Aim: find the strain along [110] under uniaxial stress at which BP (zinc blende) has a volume per atom of 11.290 Å³, within 0.006 Å³. Method: PBEsol+D3(BJ), run in GPAW. Calculations are limited to -1.5, -1, -0.5 and 0 %.

The first run, at 0 %, gives 11.335 Å³. -0.5 % is tried next because the value so far is too high and stretching a crystal usually gives it more volume. The result is 11.293 Å³. This lies close enough to the target of 11.290 Å³, and the search stops after two runs.